The question addressed here is at which share of Si replaced by Ti the lattice parameter a of SiO2 (I-42d) reaches 5.031 Å, within 0.040 Å, and it is answered by SevenNet-0 calculations in SevenNet 0.13.0. Calculations are available only at 0, 25, 50, 75 and 100 %, so the answer can be given only in terms of these settings.

The first run, at 100 %, gives 5.945 Å. The opening run used a setting at the limit of the range, and its value turned out to be too high. This left only one side of the range open, so the search moved on to 75 %, where the value was 5.761 Å. The change went the right way without going far enough, so a run further along, at 50 %, follows. It gives 5.617 Å.

Since the step moved towards the target but did not reach it, the next run goes further in the same direction, to 25 %, and returns 5.315 Å. From a straight line through the last two results, the target should be reached at about 1 %, and the run at the nearest available setting, 0 %, yields 5.055 Å. The result is thus within the tolerance, which concludes the search after five runs.